We search 12 films that contain silicon for one with a work function of 4.75 eV within 0.04 eV, calculating work function with PBEsol in VASP for one candidate at a time.

The mean nearest-neighbour distance of the candidates, known from previous calculations, is listed below.

```
candidate	crystal structure	film	mean nearest-neighbour distance (Å)
Ta2W3MoSi3(010)	–	9 Å, Mo at the surface	2.510
Ta2WSi6(001)	C222	6.5 Å	2.562
Ni2SiGe(010)	P2_1/m	6.7 Å	2.266
Ru2SiC(100)	P2_1	13.2 Å	2.078
ZrPtSi(001)	Pnma	3.8 Å	2.471
Hf3SiCN(001)	–	14 Å, Si at the surface	2.250
HfTiSi4(110)	F222	8.5 Å	2.531
Pd2SiGe(100)	Pmn2_1	3.5 Å	2.328
SrLaNi4Si4(100)	–	8 Å, Sr at the surface	2.405
CoMoSi(110)	half-Heusler	5.8 Å	2.306
ZrTiSi4(110)	F222	4.2 Å	2.461
VWSi4(100)	Cmmm	11.2 Å	2.525
```

Candidates are ordered using a trend found earlier for films that contain silicon, in which a larger mean nearest-neighbour distance mostly goes with a smaller work function.

The first calculation, for Ta2W3MoSi3(010), yields 4.20 eV. The result is too low. Next is a crystal with a smaller mean nearest-neighbour distance: CoMoSi(110), with 2.306 Å. It gives 4.80 eV. The last two points, taken as linear, give a mean nearest-neighbour distance of about 2.323 Å for the target. The nearest remaining candidate, Pd2SiGe(100) with 2.328 Å, gives 4.77 eV. This crystal is therefore identified as the one sought, and no further candidates are examined.